## Screening crystals that contain tin for a target minimum direct gap

Using TPSS in VASP, we calculate the minimum direct gap of 10 crystals that contain tin one by one until we find a minimum direct gap of 2.02 eV within 0.09 eV. Before starting, it helps to collect what earlier calculations tell us about the mean nearest-neighbour distance of each candidate:

| candidate | mean nearest-neighbour distance (Å) |
|---|---|
| SnO2 (I4_1/amd) | 2.076 |
| Si2GeSnO8 (Imm2) | 1.810 |
| SnSO3 (P2_1/m) | 1.698 |
| SnPbTe2 (P4/mmm) | 3.233 |
| Sn3N4 (Fd-3m) | 2.137 |
| SnO2 (Fd-3m) | 1.934 |
| ScTaSn2O6 (Fm-3m) | 2.174 |
| BaSn2PbO6 (Pmm2) | 2.190 |
| SiSn (P6_3mc) | 2.612 |
| ZrSnO3 (cubic perovskite) | 2.249 |

Previous results for crystals that contain tin indicate that the minimum direct gap is mostly smaller when the mean nearest-neighbour distance is larger. That helps us choose among the candidates.

The first calculation, for ScTaSn2O6, gives 1.85 eV.

The result is below target, so SnO2 (I4_1/amd), with a smaller mean nearest-neighbour distance of 2.076 Å, is next. It gives 1.98 eV.

This is the crystal that meets the target of 2.02 eV, so the search is complete.